# Search among bismuth-doped crystals for a target maximum gap near the Fermi level

The maximum gap near the Fermi level was to come to 0.545 eV, within 0.060 eV, for one of 14 bismuth-doped crystals. The candidates were calculated singly with r2SCAN in the unnamed code. The candidates, with their change in volume per atom from earlier calculations, were as follows.

| candidate | crystal structure | defect | change in volume (%) |
|---|---|---|---|
| MgGeN2 | Pna2_1 | Bi-doped, cell of 32 atoms | 4.1 |
| TaCu3Te4 | P-43m | Bi-doped, cell of 32 atoms | 0.1 |
| Hf3N4 | I-43d | Bi-doped, cell of 28 atoms | 3.1 |
| CdCu2SnSe4 | I-42m | Bi-doped, cell of 32 atoms | 1.3 |
| ZnTe | wurtzite | Bi-doped, cell of 36 atoms | 3.0 |
| Si | Cmcm | Bi-doped, cell of 60 atoms | 1.1 |
| SrSiO3 | cubic perovskite | Bi-doped, cell of 40 atoms | 18.7 |
| SiGe | zinc blende | Bi-doped, cell of 54 atoms | 1.5 |
| SiB3 | Imma | Bi-doped, cell of 64 atoms | 2.2 |
| Ga2TeSe2 | I4_1md | Bi-doped, cell of 30 atoms | 0.1 |
| Ba2SnO4 | I4/mmm | Bi-doped, cell of 35 atoms | 2.5 |
| Cu2HgSnSe4 | I-42m | Bi-doped, cell of 40 atoms | 1.0 |
| Pb4TeSe3 | Cmmm | Bi-doped, cell of 32 atoms | -0.3 |
| Zn5Se2S3 | I-4m2 | Bi-doped, cell of 50 atoms | 2.3 |

Earlier results for bismuth-doped crystals showed that those with a larger change in volume per atom mostly had a larger maximum gap near the Fermi level. This guided the choice of candidates.

First, Bi-doped Cu2HgSnSe4 was calculated: 0.230 eV.

Too low, so the search moved to a larger change in volume per atom, choosing Bi-doped Ba2SnO4 at 2.5 %. It gave 1.899 eV.

A linear estimate from the last two results pointed to a change in volume per atom of about 1.3 %. The nearest remaining candidate was Bi-doped CdCu2SnSe4 (1.3 %), which gave 0.311 eV.

A straight line through the last two results put the target at a change in volume per atom of about 1.5 %. Of the candidates left, Bi-doped SiGe came nearest, at 1.5 %, and gave 0.527 eV.

This one fell within the tolerance and was taken as the result of the search for 0.545 eV.